The question here is which of 10 crystals that contain vanadium has a volume per atom of 11.2 Å³, within 0.3 Å³. The volume per atom was calculated with PBE in VASP, for one candidate at a time.

We list below the mean atomic mass of all candidates, which is known beforehand.

| candidate | mean atomic mass (u) |
|---|---|
| VC (WC type) | 31.48 |
| V3Mn3C (Fd-3m) | 47.09 |
| NbVO4 (Pmmm) | 34.64 |
| V2Pb2O7 (Fd-3m) | 57.12 |
| Nb6V3Ni3C2 (Imm2) | 65.03 |
| LuVO4 (I4_1/amd) | 48.32 |
| HfTiV2O8 (Pm) | 38.02 |
| Ti8V2CuSn6 (P-31m) | 74.15 |
| LaVGe3 (P6_3/mmc) | 81.55 |
| Li2ScVO4 (P2/m) | 21.72 |

Earlier results for crystals that contain vanadium show that those with a higher mean atomic mass mostly have a larger volume per atom. We use this to guide the choice of candidates.

The search begins with LaVGe3. Its volume per atom is 19.5 Å³.

Too high a value calls for a lower mean atomic mass. The next candidate is HfTiV2O8, at 38.02 u, and it gives 17.2 Å³.

This is above the target, so we turned to Li2ScVO4, whose mean atomic mass of 21.72 u is lower. Its result is 9.7 Å³.

From the last two results, a straight line suggests a mean atomic mass of about 24.98 u. The nearest candidate still available is VC, with 31.48 u, and its result is 9.3 Å³.

With VC, the result went the wrong way, which means the mean atomic mass is not all that counts. We nevertheless continue the search. Since the result is too low, we moved to a higher mean atomic mass and calculated NbVO4 (34.64 u), obtaining 11.2 Å³.

With this result, the crystal is identified after five runs.